We want the pressure at which GaIn6SbAs6 (R3m) has a volume per atom of 28.03 Å³, to within 0.04 Å³. To find it we run PBEsol in VASP at several settings. Calculations can be done at 0, 0.5, 1 and 1.5 GPa, and at no other setting.

A first calculation at 0 GPa yields 28.30 Å³.

The current result is too high. It helps to recall that pressure lowers the volume per atom. Following that, we moved to 0.5 GPa, with a result of 28.05 Å³. This is close enough to the target of 28.03 Å³, and the search stops after two runs.